### Search over pressure for a chosen band gap of Si7Ge (Amm2)

The band gap of Si7Ge (Amm2) depends on the pressure, and LDA runs in CP2K 2026.2 are used to find where it reaches 0.349 eV, within 0.005 eV. Calculations can be performed at 0, 1.5, 3, 4.5 and 6 GPa only.

The first run, at 0 GPa, gives 0.443 eV. With the first run at an end of the range and its value too high, only one direction is left to explore. The workflow continues with 1.5 GPa: 0.416 eV. The last step was in the right direction but short of the target. The run at 4.5 GPa yields 0.363 eV. The last step went the right way but not far enough. The next run goes further, to 6 GPa, and gives 0.338 eV. Between 4.5 GPa and 6 GPa the result passes the target of 0.349 eV, but both values stay outside the tolerance and no further setting is available. The best result is 0.338 eV, at 6 GPa. A straight line through the two results reaches the target at about 5.3 GPa.